Which of these 8 crystals of space group P2_1/c has a bulk modulus of 193 GPa, give or take 6 GPa? We work through them one by one with r2SCAN runs in the unnamed code.

Earlier calculations give the formation energy for all candidates, collected in this table.

\begin{tabular}{lr}
\hline
candidate & formation energy (eV/atom) \\
\hline
La2YScO6 & -3.79 \\
HfSe2 & -1.39 \\
ZrO2 & -3.75 \\
HfGeO4 & -2.71 \\
HgP4 & 0.01 \\
ZnP4 & -0.15 \\
HfO2 & -3.80 \\
CdP4 & -0.14 \\
\hline
\end{tabular}

Earlier results for crystals of space group P2_1/c show that those with a higher formation energy mostly have a lower bulk modulus, which helps pick the next candidate.

First candidate: HfO2, with a bulk modulus of 206 GPa.

Too high, so we chose ZrO2, with a higher formation energy of -3.75 eV/atom. It gives 190 GPa.

That settles it: this is the crystal we were looking for.